Setting share of Sr replaced by Ba for a target maximum zone-centre vibration frequency in SrHg (CsCl type)

This entry seeks the share of Sr replaced by Ba at which SrHg (CsCl type) has a maximum zone-centre vibration frequency of 94 cm⁻¹. A deviation of 2 cm⁻¹ is accepted. The runs use PBEsol in Quantum ESPRESSO. Runs are available only at the following settings: 0, 33.3, 66.7 and 100 %.

The search starts at 0 %. The value there is 110 cm⁻¹. The opening run used the extreme setting at one end. Its value lay above the target. The remaining candidates all lie on one side of it. Of these, 33.3 % comes next. It yields 103 cm⁻¹. The last two runs define a straight line. It meets the target at about 76 %. At 66.7 %, the nearest setting, the value is 94 cm⁻¹. The tolerance is met. The search is complete after three runs.